The task is to find, among 8 cadmium-doped crystals, a crystal whose substitution energy is 0.43 eV within 0.10 eV. Calculations with PBE in VASP 6.6.1 treat one candidate after another. Known from earlier work, the change in volume per atom of each candidate is shown below.

\begin{tabular}{lrrr}
\hline
candidate & crystal structure & defect & change in volume (\%) \\
\hline
AlGa & Aem2 & Cd-doped, cell of 32 atoms & 1.00 \\
LiCuO & I4/mmm & Cd-doped, cell of 36 atoms & 1.81 \\
MgAg & P4/mmm & Cd-doped, +1.5\% biaxial strain in the (001) plane, cell of 32 atoms & 0.52 \\
MnZn & CsCl type & Cd-doped, cell of 32 atoms & 1.88 \\
AlInO3 & R32 & Cd-doped, cell of 40 atoms & 0.45 \\
GaInSb2 & R3m & Cd-doped, cell of 28 atoms & -0.54 \\
InAuTeSe & R3m & Cd-doped, cell of 28 atoms & -0.91 \\
Au2P3 & C2/m & Cd-doped, cell of 30 atoms & 1.04 \\
\hline
\end{tabular}

Earlier results for cadmium-doped crystals show that those with a larger change in volume per atom mostly have a higher substitution energy. This guides the choice among the candidates. First comes Cd-doped AlInO3, whose substitution energy is 2.70 eV. To lower the result, we choose Cd-doped InAuTeSe, whose change in volume per atom of -0.91 % is smaller. The calculation gives -0.29 eV. The last two results, joined by a straight line, reach the target at a change in volume per atom of about -0.58 %. Next comes Cd-doped GaInSb2, the closest left at -0.54 %, which gives 0.40 eV. This result lies within the tolerance, which identifies the crystal being searched for.